The mean nearest-neighbour distance of crystals of two elements: picking a crystal that meets a target

Our goal is a crystal with a mean nearest-neighbour distance of 2.39 Å, allowing 0.03 Å either way. There are 14 crystals of two elements to choose from, and each calculation, done with PET-OMat-S in UPET, covers one of them.

We already know the mean atomic mass of every candidate, as listed below.

```
candidate,mean atomic mass (u)
ScAg2 (I4/mmm),86.9
Si11Sn (C222),35.6
Nb3Ru (Cmcm),94.9
MgCd3 (P6_3/mmc),90.4
LaBi (rock salt),173.9
TiMo2 (I4/mmm),79.9
Zn3P2 (Ia-3),51.6
RuRe (R-3m),143.6
Al2Pt (antifluorite),83.0
Al7Co (P2/m),31.0
Ti3Sn (Cu3Au type),65.6
Cu2Au (cubic Laves),108.0
Nb3Al5 (Pmmm),51.7
Co2Si (I4/mmm),48.7
```

This trend holds for crystals of two elements in earlier results: a higher mean atomic mass mostly comes with a larger mean nearest-neighbour distance. It helps us decide which candidate to try.

Starting with Nb3Ru, we get 2.74 Å.

Too high a result points to a lower mean atomic mass, and Co2Si, at 48.7 u, is calculated next, yielding 2.34 Å.

The last two results define a straight line that meets the target at a mean atomic mass of around 54.5 u. The nearest remaining crystal is Nb3Al5 (51.7 u), which gives 2.75 Å.

Since the result exceeds the target, the next candidate has a lower mean atomic mass. This is Zn3P2 (51.6 u), which gives 2.38 Å.

So this crystal is the one we were looking for.